For LuYCl6 (C2), the question is which strain along [100] under uniaxial stress brings the volume per atom to 29.602 Å³, within 0.010 Å³. Runs with PBE+D3(BJ) in the unnamed plane-wave code settle it. Calculations are available only at the following settings: -1, -0.5, 0, +0.5 and +1 %.

The first run, at -0.5 %, gives 29.440 Å³. The value so far is too low. Since stretching a crystal usually gives it more volume, the next setting lies on the side that corrects this, and it is 0 %. It gives 29.494 Å³. Drawing a straight line through the last two results, we expect the target at about +1.00 %. The closest setting we can use is +1 %. It gives 29.601 Å³. This lies within the tolerance of the target, so the search ends after three runs.